Search among crystals that contain beryllium for a specified minimum optical phonon frequency

The task is to find, among 11 crystals that contain beryllium, one whose minimum optical phonon frequency equals 88.6 cm⁻¹ within 9.0 cm⁻¹. Each candidate is calculated in turn with VASP at the LDA level. Values of the bulk modulus are available for all candidates from earlier calculations. They are set out in the following table.

```
candidate  structure  bulk modulus (GPa)
BePbN2         I-42d              153.25
MgBe2N2        P-3m1              205.22
Be5Pt          F-43m              184.22
Be5Pd          F-43m              163.34
Be5Co          F-43m              164.24
BeGeN2         I-42d              213.37
MgBe2As2       P-3m1               84.78
BeCdSeS         P3m1               70.54
Be2CuAs2       P-3m1              101.94
MgBe2P2        P-3m1               97.19
Be3CdSe3S        R3m               78.67
```

Earlier results for crystals that contain beryllium show that a higher bulk modulus mostly goes with a higher minimum optical phonon frequency. This is used to guide the choice of candidates.

The first candidate is Be2CuAs2, and its minimum optical phonon frequency comes out as 115.4 cm⁻¹. As the value lies above the target, MgBe2As2 is selected, having a lower bulk modulus of 84.78 GPa. It gives 98.2 cm⁻¹. A straight line through the last two results puts the target at a bulk modulus of about 75.20 GPa. Of the remaining candidates, Be3CdSe3S comes nearest (78.67 GPa) and gives 85.7 cm⁻¹. This crystal is accordingly taken as the one that was looked for, and no further crystals are examined.